We want the strain along [010] under uniaxial stress that brings the volume per atom of Cr3AlB4 (Pmmm) to 8.78 Å³, allowing 0.01 Å³ either way. Calculations with SevenNet-l3i5 in SevenNet settle this. Calculations are only available at the following settings: -1.5, 0, +1.5 and +3 %.

We start at 0 %, which gives 8.73 Å³. With the value too low at this point, the physics helps: stretching a crystal usually gives it more volume. Following that, the next setting is +3 %, which gave 8.83 Å³. Drawing a straight line through the last two results puts the target at about +1.5 %. We run at +1.5 %, the closest setting available, and get 8.78 Å³. We have our answer: +1.5 %, with a result of 8.78 Å³. That took three runs.